## Finding the biaxial strain in the (001) plane that gives MgS (rock salt) a chosen in-plane stress

Here we look for the biaxial strain in the (001) plane at which the in-plane stress of MgS (rock salt) equals -1.713 GPa, within 0.300 GPa, based on MACE-MPA-0 calculations in MACE. Runs are available only at the following settings: -1.5, -0.75, +0.75 and +1.5 %.

The search starts at +1.5 %, which gives 1.934 GPa.

So far the result is too high. It is known that more stretching needs more tensile stress, which points the search toward -0.75 %. That run gives -1.153 GPa.

A straight line through the last two runs reaches the target at about -1.16 %. The nearest available setting is -1.5 %, which gives -2.469 GPa.

No setting meets the tolerance. The target of -1.713 GPa lies between the results for -1.5 % and -0.75 %, but neither is close enough. The closest is -0.75 %, with -1.153 GPa. A straight line between the two results reaches -1.713 GPa at about -1.07 %.